Sought is a crystal among 10 crystals that contain germanium whose minimum direct gap lies within 0.08 eV of 2.80 eV. Calculations use HSEsol in the unnamed code, one candidate after another. The crystal structures were relaxed beforehand with another method, PBE.

Already available for every candidate is its mean atomic mass:

| candidate | mean atomic mass (u) |
|---|---|
| SiGe3 (P2/m) | 61.49 |
| ZrHfGe2O6 (P4/mmm) | 51.10 |
| HfGeO4 (Cmmm) | 52.52 |
| GeSn5N8 (Pm) | 55.59 |
| ZrGeO4 (Cmmm) | 37.98 |
| ZnCdGe2O4 (Cm) | 48.38 |
| Ga4GeS8 (C2/m) | 46.77 |
| TiGeO4 (Cmmm) | 30.75 |
| SiGe (R-3m) | 50.36 |
| MgGeO3 (R-3) | 28.99 |

Since earlier results for crystals that contain germanium mostly pair a higher mean atomic mass with a smaller minimum direct gap, this trend directs the search. The first candidate is MgGeO3, with a minimum direct gap of 5.47 eV. Since the value is too high, the search moves to a higher mean atomic mass. The choice is ZnCdGe2O4 (48.38 u), which gives 2.24 eV. Drawing a straight line through the last two results gives a mean atomic mass of about 45.02 u for the target. Next, then, is Ga4GeS8 (46.77 u), with 1.59 eV. Contrary to expectation, the value for Ga4GeS8 lies further from the target. Clearly more than mean atomic mass matters, so the search goes on. To bring the value up, ZrGeO4 is taken next, since its mean atomic mass is lower (37.98 u). The result is 2.84 eV. This is the crystal that was looked for, so the search ends here.